Crystals of four elements screened for a given density

This search went through 15 crystals of four elements to find one with a density of 6.2 g/cm³, within 0.1 g/cm³, with the density obtained for each candidate in turn from rev-vdW-DF2 calculations in VASP.

The known mean atomic mass of each candidate is given below.

```
candidate           mean atomic mass (u)
SiGe2PbTe5 (P3m1)                 113.17
HfPbCO (P3m1)                     103.42
PbBiSbSe4 (R3m)                   121.97
AlB3P2N2 (Pmm2)                    18.67
SrGaCuP2 (I-4m2)                   56.57
Na2HfSnO4 (Cm)                     50.90
WMo3Te5S3 (Pm)                    100.49
CuGe2SnTe5 (P3m1)                 107.28
CoSbSO2 (Pmm2)                     48.95
TiWTe3S (P-3m1)                   107.76
Sc2Ge2Se2S3 (P3m1)                 54.37
GaInSeS (R3m)                      73.89
TiNbTe2Se2 (P3m1)                  92.32
TiCuPbO4 (I4mm)                    54.66
ZrReSnSe6 (P3m1)                   96.66
```

Previous results for crystals of four elements pointed to a higher density in those with a higher mean atomic mass, and this served as the guide for the search. WMo3Te5S3 was taken first, and its density came out at 7.3 g/cm³. Because the last result was too high, GaInSeS, with a lower mean atomic mass of 73.89 u, was calculated next and gave 4.8 g/cm³. A linear estimate based on the last two results gave a mean atomic mass of about 88.79 u. TiNbTe2Se2, with 92.32 u, came nearest of the candidates left and gave 6.2 g/cm³. This was the crystal we had been looking for, and the search ended there.